Locating the thickness of a film with (11-20) faces that gives GaInAs2 (P3m1) a chosen ionisation energy

Target: an ionisation energy of 5.04 eV for GaInAs2 (P3m1), within 0.02 eV. The setting varied is thickness of a film with (11-20) faces, and each run uses PBEsol in GPAW 26.7.0. The available settings are limited to 4.1, 6.2, 8.3 and 10.3 Å.

A first run at 6.2 Å yields 5.26 eV.

This is too high, and one run does not show which way to move, so a second run is made at 10.3 Å. It gives 5.03 eV.

That is close enough to 5.04 eV, and the search finishes here.